At which biaxial strain in the (001) plane does the Fermi velocity of LaSe (rock salt) reach 6.66 ×10⁵ m/s, within 0.01 ×10⁵ m/s? I answer this question with calculations using PBEsol in the unnamed code. Calculations are available only at the following settings: 0, +0.5, +1 and +1.5 %.

A first calculation at +1.5 % yields 6.58 ×10⁵ m/s. I began at one end of the range of settings, and the result there was too low. All remaining candidates lie on the opposite side, so the second run uses +0.5 %. It gives 6.74 ×10⁵ m/s. On a linear estimate from the last two runs, the target lies at about +1.00 %. The next run was therefore at +1 %, which is as close as the settings allow, and it gives 6.66 ×10⁵ m/s. With this result inside the tolerance, no further runs are needed. The search took three runs.